Shear modulus of SrO (rock salt) as a function of share of Sr replaced by Ca

This search finds the share of Sr replaced by Ca that brings the shear modulus of SrO (rock salt) to 63.39 GPa, with a tolerance of 1.00 GPa. All runs were done with PBEsol in Quantum ESPRESSO. For this question, the choice is limited to 0, 25, 50, 75 and 100 %, since those are the only settings at which runs are possible.

Run 1 is at 50 % and yields 67.48 GPa.

Since the value is too high and one run says nothing about direction, we add a run at 75 %, which yields 72.94 GPa.

Drawing a straight line through the last two results, the target falls at about 31 %. The nearest setting we can use is 25 %. It gives 63.18 GPa.

This falls inside the tolerance, so no further runs are needed. In total the search took three runs.